Search over 13 sheets that contain zirconium for an ionisation energy of 9.175 eV within 0.050 eV. Method: r2SCAN+rVV10 in VASP 6.6.1, one candidate per run. Structures: relaxed with r2SCAN+D3(BJ) before these calculations. From earlier calculations, the candidates have the following band gaps.

```
candidate           form  band gap (eV)
ZrHf2TiS8       3 layers            0.9
Zr2TiSe6        2 layers            0.3
ZrHfSe3S    single layer            0.9
Zr2HfSnS8   single layer            1.3
ZrSnS4          2 layers            0.6
ZrMo2O8         2 layers            3.6
ZrSn3S8         2 layers            1.1
ZrHfSe4         2 layers            0.8
ZrSe3           2 layers            0.7
Zr2HfTiSe8      2 layers            0.4
ZrHf2Se6    single layer            0.9
ZrHf3Se8        2 layers            0.8
ZrHfS4      single layer            1.5
```

For sheets that contain zirconium, earlier results link a larger band gap mostly to a higher ionisation energy. The next candidate is picked accordingly. Zr2HfTiSe8 comes first and yields 5.777 eV. Too low. Next is ZrHfS4, whose band gap is larger (1.5 eV). Result: 6.758 eV. Too low, hence ZrMo2O8, with band gap 3.6 eV, which is larger. It gives 9.208 eV. So this crystal is the one sought.